At which biaxial strain in the (0001) plane does the maximum zone-centre phonon frequency without LO shift of K4BrCl3 (R-3m) reach 187.42 cm⁻¹, within 0.50 cm⁻¹? Calculations with PBEsol in the unnamed code answer this. Runs can be made at 0, +1, +2 and +3 % only.

At +2 %, the first result is 180.07 cm⁻¹. The result is too low. A second run at +1 % shows the direction. It gives 183.71 cm⁻¹.

A straight line through the last two runs reaches the target at about 0.0 %. The nearest available setting is 0 %. It gives 187.50 cm⁻¹. The result lies within the tolerance. No further runs were needed.